Which of the crystals of space group R-3m has the wanted transverse speed of sound

Target: a transverse speed of sound of 3.41 km/s, within 0.10 km/s. Candidates: 13 crystals of space group R-3m. Each is calculated in turn with r2SCAN in the unnamed code. Known values of the mean nearest-neighbour distance, from earlier calculations:

\begin{tabular}{lr}
\hline
candidate & mean nearest-neighbour distance (Å) \\
\hline
Ti3Co4Pt & 2.41 \\
Sc3AlN4 & 2.18 \\
CoNi2IrSi8 & 2.32 \\
Y4Se3 & 2.86 \\
Sc3InN4 & 2.26 \\
Ti3Co4Rh & 2.39 \\
Y2C & 2.49 \\
FeCoRuGe & 2.50 \\
Sc3GaN4 & 2.21 \\
CsCrS2 & 2.71 \\
Lu2C & 2.40 \\
GaCuO2 & 1.88 \\
Mg2Ni3B & 2.31 \\
\hline
\end{tabular}

In earlier results for crystals of space group R-3m, mean nearest-neighbour distance and transverse speed of sound mostly move in opposite directions. A candidate with a larger mean nearest-neighbour distance is therefore expected to have a lower transverse speed of sound.

Starting with Sc3InN4 gives 5.06 km/s. Above the target. FeCoRuGe has a larger mean nearest-neighbour distance, 2.50 Å, and gives 3.08 km/s. Linear estimate: a mean nearest-neighbour distance of about 2.46 Å. Nearest remaining candidate: Y2C, at 2.49 Å. Result: 2.59 km/s. Contrary to the guide, Y2C moves the result away from the target. Other factors besides the mean nearest-neighbour distance matter here. The search continues. Since the value is too low, CoNi2IrSi8 is tried next for its smaller mean nearest-neighbour distance of 2.32 Å. It gives 3.43 km/s. That matches 3.41 km/s within the tolerance. The search stops after four runs.